Crystals of two elements: looking for a given Fermi velocity

The task is to find which of 11 crystals of two elements has a Fermi velocity of 5.5 ×10⁵ m/s, within 0.4 ×10⁵ m/s. We calculate the Fermi velocity for one candidate at a time with PBEsol in Quantum ESPRESSO. Here are the mean nearest-neighbour distances of the candidates, all from earlier calculations.

```
candidate     structure  mean nearest-neighbour distance (Å)
CdCu              Fd-3m                               2.7163
AlW                Cmmm                               2.6847
InAg               P3m1                               2.8686
Li2Sn      antifluorite                               2.7997
ScTe        zinc blende                               2.7930
VPt3             I4/mmm                               2.7133
ZrRh          CsCl type                               2.8172
MgZn          CsCl type                               2.8159
PtRu2         CdI2 type                               2.6075
Ni2Pt             P-3m1                               2.4849
PdS           NiAs type                               2.5097
```

Earlier results for crystals of two elements show that those with a larger mean nearest-neighbour distance mostly have a higher Fermi velocity. We use this to guide the choice.

First we calculate CdCu and get 13.6 ×10⁵ m/s. That is too high, so we move to a crystal with a smaller mean nearest-neighbour distance: Ni2Pt, at 2.4849 Å. It gives 2.9 ×10⁵ m/s. Fitting a straight line to the last two results gives a mean nearest-neighbour distance of about 2.5411 Å. The best match left is PdS (2.5097 Å), which comes out at 3.6 ×10⁵ m/s. A straight line through the last two results puts the target at a mean nearest-neighbour distance of about 2.5770 Å. Among the remaining candidates, PtRu2 comes nearest (2.6075 Å), and it gives 5.2 ×10⁵ m/s. This is the crystal we were looking for, so the search stops here.